**Finding the wanted longitudinal speed of sound among crystals that contain hafnium**

Which of 13 crystals that contain hafnium has a longitudinal speed of sound of 7.46 km/s, to within 0.10 km/s? I answer it with PBEsol in Quantum ESPRESSO, one candidate after another.

The table below lists the mean nearest-neighbour distance of each candidate from earlier calculations.

```
candidate,mean nearest-neighbour distance (Å)
SrHfO3 (cubic perovskite),2.22
HfPt (Cmcm),2.72
Hf2TaC2N (P-3m1),2.25
ZrHfTiGeO8 (I-4),1.87
HfSiGe2O8 (Cmmm),1.86
Hf2SN2 (P6_3/mmc),2.24
Hf3PbB (Pm-3m),2.47
HfSO (P2_13),2.23
HfTi3C4 (P4/mmm),2.14
HfGeN2 (P4/mmm),2.23
HfSiGe4N8 (R3m),1.93
ZrHfGe2 (P4/mmm),2.69
Zr3HfCN3 (Pm-3m),2.28
```

The choice follows a trend from earlier results for crystals that contain hafnium: a larger mean nearest-neighbour distance mostly comes with a lower longitudinal speed of sound. For Hf2SN2, the first candidate, the longitudinal speed of sound comes out at 5.40 km/s. The result falls short, so a crystal with a smaller mean nearest-neighbour distance comes next. For HfSiGe2O8 (1.86 Å) I get 7.78 km/s. The linear estimate from the last two results points to a mean nearest-neighbour distance of about 1.91 Å. HfSiGe4N8 is nearest among those left, with 1.93 Å, and comes out at 7.48 km/s. This meets the target 7.46 km/s within the tolerance, and the search ends with this crystal.